This search goes through 16 crystals that contain titanium one at a time, calculating the minimum direct gap with LDA+U in SIESTA 5.4.2, until one reaches 3.85 eV within 0.10 eV. These runs used structures relaxed previously with PBE.

The mean atomic mass is available for all the candidates, as follows.

| candidate | structure | mean atomic mass (u) |
|---|---|---|
| Li2TiWO6 | R3 | 34.16 |
| PbTiO3 | I4/mcm | 60.61 |
| Sr2HfTiO6 | Amm2 | 49.76 |
| Hf3TiO8 | C222 | 59.28 |
| HfTi2GeO8 | P2/m | 39.57 |
| PbTiO3 | cubic perovskite | 60.61 |
| Ca2TiSnO6 | P4/mmm | 34.27 |
| Y2HfTiO7 | Cm | 46.92 |
| TiSnPb2O6 | P4/mmm | 67.70 |
| HfTiSi2N4O2 | P1 | 37.06 |
| Ba4Ti5PbO15 | P4/mmm | 49.43 |
| TiSi2O6 | C2 | 22.23 |
| TiO2 | P3_221 | 26.62 |
| Sr2TiSnO6 | Amm2 | 43.78 |
| PbTiO3 | P4/mbm | 60.61 |
| TiSiO4 | F-43m | 23.32 |

The choice is steered by earlier results for crystals that contain titanium, in which mean atomic mass and minimum direct gap mostly move in opposite directions, a higher mean atomic mass going with a smaller minimum direct gap.

1. The calculation for Sr2HfTiO6, the first candidate, gives 3.34 eV.
2. Too low. Moving to a lower mean atomic mass, we try HfTi2GeO8 (39.57 u), which gives 1.76 eV.
3. HfTi2GeO8 does not follow the rule of thumb: its result is further from the target. Mean atomic mass alone is not enough to guide the choice, and we go on. As the result is below the target, the next candidate should have a lower mean atomic mass. TiSi2O6, at 22.23 u, comes out at 4.45 eV.
4. Linear estimate from the last two results: a mean atomic mass of about 26.10 u. The closest remaining candidate is TiO2, at 26.62 u, which gives 3.78 eV.

This crystal is the one sought, and the search ends.